# Locating the pressure at which HfNb3N4 (R-3m) attains a given volume per atom

The task is to find the pressure that brings the volume per atom of HfNb3N4 (R-3m) to 10.632 Å³ within 0.010 Å³. To this end, calculations were performed with PBEsol in VASP. The runs are restricted to 0, 2, 4, 6 and 8 GPa, and no other settings are available.

The initial run was made at 0 GPa and produced 10.692 Å³. The value obtained so far is too high. Since pressure lowers the volume per atom, the next run was made at 2 GPa, which gives 10.627 Å³. The tolerance is met, and the search is accordingly closed.